The aim was to find which of 10 crystals of space group P2_1/c had a mean nearest-neighbour distance of 2.4484 Å, within 0.0300 Å. The mean nearest-neighbour distance was calculated with PET-OMAD-S in UPET 0.3.1 for one candidate at a time. The mean atomic mass of each candidate was already known and is listed in the following table.

| candidate | mean atomic mass (u) |
|---|---|
| RhSi | 65.5 |
| BaPO3 | 43.3 |
| Mg3N2O8 | 17.6 |
| AlWO4 | 45.8 |
| GeTe2O6 | 47.1 |
| CuTe2I | 111.4 |
| ZrHfSe4 | 97.6 |
| CaMgTe4 | 95.8 |
| ZrHfO4 | 55.6 |
| MgGeN2 | 31.2 |

For crystals of space group P2_1/c, previous results indicated that the mean atomic mass and the mean nearest-neighbour distance mostly rose together, those with a higher mean atomic mass having a larger mean nearest-neighbour distance. This informed the selection. For AlWO4, the first candidate, the calculated mean nearest-neighbour distance was 1.9162 Å. The value lay below the target, so the search moved to a higher mean atomic mass. For CaMgTe4, with 95.8 u, the calculation gave 2.8601 Å. By a linear estimate from the two latest results, the target corresponds to a mean atomic mass of about 74.0 u. The closest remaining candidate, RhSi at 65.5 u, yielded 2.4024 Å. The search, which comprised three runs in total, did not produce the wanted crystal. Its guiding rule and the results obtained up to that point required a mean atomic mass from 65.5 u to 95.8 u, and no remaining candidate met this condition. The nearest result, 2.4024 Å, belonged to RhSi.